The formation energy of TiCo6Ge6 (P6/mmm) should come to -0.421 eV/atom, within 0.010 eV/atom. The share of Ge replaced by Si that achieves this is sought with PBE in CP2K 2026.2. Runs are possible only at 0, 33.3, 50, 83.3 and 100 %.

A first calculation at 100 % returns -0.484 eV/atom. Already at an end of the range, the first run gave a value that is too low. That leaves settings on one side only. Next is 50 %, which gives -0.316 eV/atom. The last two results, joined by a straight line, point to about 81 %. At 83.3 %, the closest setting, the value is -0.421 eV/atom. That is within the tolerance of the target, so the search ends.